Target: a mean nearest-neighbour distance of 2.263 Å ± 0.001 Å for YSc2N3 (Immm). Setting varied: strain along [100] under uniaxial stress. Method: PBEsol, run in SIESTA. Runs are possible only at the following settings: -0.5, 0, +0.5 and +1 %.

Starting at 0 %, the result is 2.257 Å. The result so far is too low. As stretching a crystal usually moves its atoms apart, the search moves to +1 %, which yields 2.263 Å. The target 2.263 Å is met within the tolerance, and the search ends.